## Target Debye temperature among crystals of space group R-3m

We screen 8 crystals of space group R-3m for a Debye temperature of 184.18 K, within 8.00 K, calculating one candidate after another with PET-OMat-S in UPET. The table lists the mean nearest-neighbour distance of the candidates, taken from earlier calculations.

```json
[
  {"candidate": "Ni4Pt", "mean nearest-neighbour distance (Å)": 2.490},
  {"candidate": "NbMn", "mean nearest-neighbour distance (Å)": 2.601},
  {"candidate": "Al4NiPtRu2", "mean nearest-neighbour distance (Å)": 2.536},
  {"candidate": "TiSn3S8", "mean nearest-neighbour distance (Å)": 2.527},
  {"candidate": "ZrNb6N7", "mean nearest-neighbour distance (Å)": 2.224},
  {"candidate": "HfNiSi4", "mean nearest-neighbour distance (Å)": 2.394},
  {"candidate": "CsK3Cl4", "mean nearest-neighbour distance (Å)": 3.250},
  {"candidate": "TaVGe2", "mean nearest-neighbour distance (Å)": 2.546}
]
```

For crystals of space group R-3m, earlier results show that a larger mean nearest-neighbour distance mostly goes with a lower Debye temperature, and the choice of candidates follows this.

1. The first candidate is Al4NiPtRu2, with a Debye temperature of 442.02 K.
2. Since the value exceeds the target, CsK3Cl4 follows, with a larger mean nearest-neighbour distance (3.250 Å) and a result of 189.62 K.

This is within tolerance of the target, 184.18 K, so this crystal is the one sought. The search took two runs.